## Co10NiCu (P3m1): reaching a target volume per atom by varying the biaxial strain in the (0001) plane

This entry searches for the biaxial strain in the (0001) plane at which Co10NiCu (P3m1) has a volume per atom of 11.27 Å³, within 0.03 Å³. All runs use PBE in GPAW 26.7.0. Runs are available only at -1.6, -0.8, 0, +0.8 and +1.6 %.

At 0 %, the first run gives 11.04 Å³.

Current value: too low. It is known that stretching a crystal usually gives it more volume. That points to +1.6 %, which gives 11.29 Å³.

This is within the tolerance. The search ends.